### Picking a crystal by transverse speed of sound from crystals that contain cadmium

Target: a transverse speed of sound of 1.81 km/s (tolerance 0.03 km/s) among 9 crystals that contain cadmium. I run SevenNet-l3i5 in SevenNet on one candidate after another.

The candidates with their known mean atomic mass:

| candidate | structure | mean atomic mass (u) |
|---|---|---|
| YCd4SbO4 | P4/mmm | 72.43 |
| ZnCdHg2S4 | Amm2 | 88.40 |
| Zn2Cd3Te5 | R3m | 110.60 |
| ZnCd2S3 | I-4m2 | 64.40 |
| Mg3CdCu2Te6 | Pm | 89.83 |
| BaSr2CdFe2O6 | Cm | 52.72 |
| ZnCd4O5 | R-3m | 59.50 |
| Cd4Te2SeS | Amm2 | 101.98 |
| ZnCd2F6 | P-3m1 | 44.91 |

Earlier results for crystals that contain cadmium show that those with a higher mean atomic mass mostly have a lower transverse speed of sound. I use this to choose the next candidate.

I begin with ZnCd4O5 and get 2.22 km/s.

The result is too high. Next is ZnCdHg2S4, with a mean atomic mass of 88.40 u, which is higher. It gives 1.65 km/s.

Taking the last two results as a straight line, the target lies at a mean atomic mass near 80.29 u, so I calculate YCd4SbO4 (72.43 u) next: 1.82 km/s.

This is the crystal I was looking for, and the search ends after three runs.